Task for MgZnO2 (P-4m2): tune the biaxial strain in the (001) plane until the in-plane stress hits -0.49 GPa, within 0.10 GPa. All runs use rigid-ion Morse in LAMMPS 22 Jul 2025. The only settings we can calculate are -1.5, -0.75, +0.75 and +1.5 %.

First run at -1.5 %: -1.19 GPa. The value so far is too low. Since more stretching needs more tensile stress, the next run moves to +0.75 %, which gives 0.47 GPa. Drawing a straight line through the last two points puts the target near -0.55 %. At -0.75 %, the nearest option, we obtain -0.55 GPa. This is within the tolerance, so the search stops here.